Among 11 crystals that contain zirconium, which has a density of 5.3 g/cm³? We accept a deviation of 0.3 g/cm³. The density comes from SevenNet-l3i5 calculations in SevenNet, one candidate at a time. The mean atomic mass of every candidate is known in advance. It is listed below.

```
candidate            mean atomic mass (u)
Zr2Hf2Ni7Ge6 (Fmmm)                 81.53
ZrHfN (Cmmm)                        94.57
ZrSiSn2O8 (Cm)                      40.39
ZrHfN2F2 (P-4m2)                    55.95
Zr2HfTiS8 (C222)                    55.44
ZrTiO4 (I4_1/a)                     33.85
ZrHfNb2WN5 (Imm2)                   70.94
ZrNi5 (F-43m)                       64.11
Sr2ZrTiO6 (Amm2)                    41.03
ScZr2AgO6 (I-42m)                   43.13
Zr2TaWC4 (C2/m)                     74.41
```

A guide for crystals that contain zirconium: when the mean atomic mass is higher, the density is mostly higher. Earlier results show this.

The first candidate is ZrSiSn2O8. Its density comes out as 2.5 g/cm³.

This lies below the target. We move to a higher mean atomic mass and pick ZrHfN2F2 (55.95 u). It gives 8.1 g/cm³.

The last two results, joined by a straight line, point to a mean atomic mass of about 48.17 u. Nearest among the remaining crystals is ScZr2AgO6, with 43.13 u. Its result is 5.5 g/cm³.

This crystal fits. No further candidate is needed.